The task is to find, among 13 crystals that contain lanthanum, one with a formation energy of -2.962 eV/atom ± 0.100 eV/atom. Candidates are calculated one after another with PBEsol in VASP. Before the search starts, the volume per atom of the candidates is already available from earlier calculations. The values are collected here.

| candidate | volume per atom (Å³) |
|---|---|
| Sr2LaNbO6 (I4/m) | 14.93 |
| LaSi (Pnma) | 24.76 |
| LaY2AlO6 (Cmc2_1) | 13.58 |
| La3PbAs3S (P-6m2) | 32.58 |
| KLaHfSnO6 (P4mm) | 13.48 |
| La2TiZnO6 (Fm-3m) | 11.96 |
| LaVSO2 (P4/mmm) | 14.12 |
| LaVBN (P4/nmm) | 13.79 |
| LaYSi2O7 (C2/m) | 13.62 |
| La2CdGeO6 (P4/mmm) | 13.05 |
| LaInCu2 (Heusler) | 19.44 |
| LaZn3Si2 (P6/mmm) | 17.67 |
| LaBi3 (Cu3Au type) | 30.13 |

A guide for the search comes from earlier results for crystals that contain lanthanum. Within this group, a larger volume per atom mostly goes with a higher formation energy.

We start with LaVBN. Its formation energy comes out as -0.841 eV/atom.

Since the value is too high, the next crystal should have a smaller volume per atom. The choice is La2TiZnO6, at 11.96 Å³, and it yields -2.996 eV/atom.

This crystal is the one that was looked for, so the search ends here.